Finding the strain along [110] under uniaxial stress that gives CaF2 (fluorite) the wanted volume per atom

At which strain along [110] under uniaxial stress does the volume per atom of CaF2 (fluorite) reach 13.465 Å³, within 0.010 Å³? I ran r2SCAN calculations in the unnamed code to find out. For this check, the available settings are -2, -1, 0, +1 and +2 %, so the answer has to come from one of those.

Run 1 at 0 % comes out at 13.410 Å³. The value so far is too low. Since stretching a crystal usually gives it more volume, the next run goes to +2 %, which gives 13.517 Å³. A linear estimate gives about +1.0 %. The closest available setting is +1 %, with 13.463 Å³. Close enough to the target of 13.465 Å³. Done after three runs.